At what biaxial strain in the (001) plane does the volume per atom of Ti8CN7 (Cmmm) reach 9.37 Å³, to within 0.02 Å³? This question is addressed here by calculations with GFN1-xTB in tblite. The set of settings at which calculations were possible is limited to 0, +1, +2 and +3 %.

The first calculation, at +2 %, gives 9.49 Å³.

The value obtained so far is too high. Since stretching a crystal usually gives it more volume, the next run uses +1 %, which gives 9.38 Å³.

The target is thus reached within the tolerance, and the search ends here.